# Setting the transverse strain of Ti2NiIrSi2 (P2_1/m) by varying the strain along [001] under uniaxial stress

Our question concerns Ti2NiIrSi2 (P2_1/m): which strain along [001] under uniaxial stress yields a transverse strain of -0.26 % within 0.05 %? We proceed by running PBE calculations in the unnamed plane-wave code. Since calculations could be done at -1.5, -0.75, +0.75 and +1.5 % only, the question must be answered among these values.

The first run, at +1.5 %, gives -0.48 %.

The value so far is too low. Since a crystal that is stretched in one direction usually shrinks across it, the next setting to try is -0.75 %, which gives 0.25 %.

A straight line through the last two runs reaches the target at about +0.82 %. The nearest available setting is +0.75 %, which gives -0.25 %.

That is close enough to -0.26 %, and the search stops after three runs.